## Finding a crystal with the wanted minimum direct gap among crystals of space group P2

Among 13 crystals of space group P2, I wanted one with a minimum direct gap of 4.7 eV, to within 0.2 eV. The minimum direct gap was calculated with PBE in CP2K 2026.2 for one candidate at a time. I used structures that had already been relaxed with PBEsol. Known mean atomic mass of the candidates:

\begin{tabular}{lr}
\hline
candidate & mean atomic mass (u) \\
\hline
MgHfTa2O8 & 58 \\
MgCdW2O8 & 53 \\
WGePbO6 & 62 \\
MgTa2SiO8 & 45 \\
ZnCdW2O8 & 56 \\
Cd2TeSe & 108 \\
MgZnW2O8 & 49 \\
Zn2TeSe & 84 \\
MgHgW2O8 & 60 \\
SiSn3O8 & 43 \\
MgZrTa2O8 & 50 \\
ZrSiO4 & 31 \\
YScTa2O8 & 52 \\
\hline
\end{tabular}

I chose the next candidate using a trend from earlier results for crystals of space group P2: where the mean atomic mass is higher, the minimum direct gap is mostly smaller.

For MgZrTa2O8, the first one I calculated, the minimum direct gap is 3.9 eV. Since the result is below the target, I picked SiSn3O8, with a lower mean atomic mass of 43 u. Its result is 1.6 eV. The result for SiSn3O8 moved away from the target, against the rule of thumb, so mean atomic mass is not all that counts. I continued the search. Since the result is below the target, I picked ZrSiO4, with a lower mean atomic mass of 31 u. Its result is 4.7 eV. That is close enough to 4.7 eV, so the search ends with this crystal.